The search asks which of 10 crystals of two elements has a maximum zone-centre phonon frequency without LO shift of 277.5 cm⁻¹, within 20.0 cm⁻¹. The maximum zone-centre phonon frequency without LO shift is calculated with LDA in GPAW 26.7.0, one candidate at a time.

The following table lists the candidates together with their volume per atom, which earlier calculations had already provided.

```
candidate    structure  volume per atom (Å³)
FeS2              Pnnm                  12.7
InSb       zinc blende                  33.2
LuF3             P-3m1                  13.1
MgAu         CsCl type                  16.7
ZnTe         rock salt                  21.8
CdTe       zinc blende                  32.6
GeTe               R3m                  25.3
K2Se3           Cmc2_1                  27.0
MgPd         CsCl type                  15.0
Ge7C              P3m1                  19.6
```

Since earlier results for crystals of two elements show that those with a larger volume per atom mostly have a lower maximum zone-centre phonon frequency without LO shift, the volume per atom served as a guide in choosing the next candidate.

A first calculation, for LuF3, returns 460.6 cm⁻¹. To bring the value down, the search turns to ZnTe, which has a larger volume per atom of 21.8 Å³. Its result is 89.8 cm⁻¹. According to a linear estimate based on the last two results, a volume per atom of about 17.4 Å³ should meet the target. Of the remaining candidates, MgAu lies closest at 16.7 Å³, and the calculation returns 210.9 cm⁻¹. A linear estimate from the last two results suggests a volume per atom of about 13.9 Å³. Among the crystals not yet calculated, MgPd is the closest, at 15.0 Å³, and its result is 255.2 cm⁻¹. The search therefore closed without finding a suitable crystal. Both the rule that guided it and the values obtained so far suggest a volume per atom between 13.1 Å³ and 15.0 Å³, yet none of the candidates still untried lies within those bounds. The value for MgPd, 255.2 cm⁻¹, was the closest one reached.